### Searching among crystals that contain cadmium for a given band gap

We search 12 crystals that contain cadmium for a band gap of 3.404 eV, within 0.100 eV, calculating one candidate at a time with LDA in Elk 10.4.9. The geometries were taken from an earlier relaxation with PBE+D3(BJ), a method different from the one used here.

What we know beforehand is the mean atomic mass of every candidate, listed here:

| candidate | mean atomic mass (u) |
|---|---|
| MgCd2Cl6 (P-31m) | 51 |
| ZnCd2I6 (P-3m1) | 117 |
| Cd2PI (R3m) | 96 |
| CdS (NiAs type) | 72 |
| MgCdPI (P3m1) | 74 |
| CdHgBr4 (P-4m2) | 105 |
| ZnCdI2Br2 (Pmm2) | 99 |
| CdIBr (P-4m2) | 106 |
| CdCl2 (R-3m) | 61 |
| MgCdCl4 (C2/m) | 46 |
| CaCdCl4 (P2/m) | 49 |
| CdHgI4 (P-4m2) | 137 |

Within crystals that contain cadmium, those with a higher mean atomic mass have in earlier results mostly shown a smaller band gap, so the mean atomic mass serves as a guide when choosing among the candidates. We start with ZnCd2I6 and obtain a band gap of 1.577 eV. The result is too low, so we pick MgCdPI, which has a lower mean atomic mass of 74 u. Its calculation gives 0.266 eV. This goes against the rule of thumb, since MgCdPI lands further from the target. Other things than the mean atomic mass matter too, and the search carries on. Since the result is below the target, we turn to a crystal with a lower mean atomic mass, namely MgCdCl4 (46 u). It gives 3.590 eV. On a straight line through the last two points, the target corresponds to a mean atomic mass of about 48 u. We therefore take CaCdCl4, whose mean atomic mass of 49 u is the closest left, and obtain 3.458 eV. This is the crystal we were looking for, so the search ends here after four runs.